We asked at which biaxial strain in the (0001) plane the in-plane stress of AlGaInP3 (P3m1) reaches 2.02 GPa, to within 0.30 GPa, and answered this with PET-OMat-S calculations in UPET. Runs could be performed only at -2, -1, +1 and +2 %.

A first run at +2 % gives 2.86 GPa. Our value is too high. We know that more stretching needs more tensile stress, so the next setting to try is +1 %, and it yields 1.48 GPa. Settings +1 % and +2 % are adjacent, and their results enclose the target of 2.02 GPa. Neither is close enough, however. The best available choice is +1 %, which gives 1.48 GPa. Drawing a straight line between the two results, one would expect the target near +1.4 %.